What biaxial strain in the (110) plane gives SiGeO4 (I-4) the wanted minimum direct gap

I search for the biaxial strain in the (110) plane that gives SiGeO4 (I-4) a minimum direct gap of 4.466 eV (tolerance 0.008 eV), calculating with PBE in VASP. I can only run the calculations at -1.5, -0.75, 0, +0.75 and +1.5 %.

The first setting I try is 0 %. Result: 4.515 eV.

Too high, and the direction is unknown after one run. Second run at +0.75 %: 4.469 eV.

This is close enough to 4.466 eV, and the search ends.